For La (fcc), we search for the share of La replaced by Li that gives a density of 4.47 g/cm³, within 0.30 g/cm³. Each run uses PBEsol in Quantum ESPRESSO 7.5. The workflow accepts only 0, 25, 50, 75 and 100 % as settings, so the answer has to come from this list.

Starting at 0 %, we obtain 6.75 g/cm³.

Our first run sits at an extreme setting, and its value comes out too high. Only settings on one side remain, so we try 50 % next, which gives 4.34 g/cm³.

That is close enough to the target of 4.47 g/cm³, and the search ends.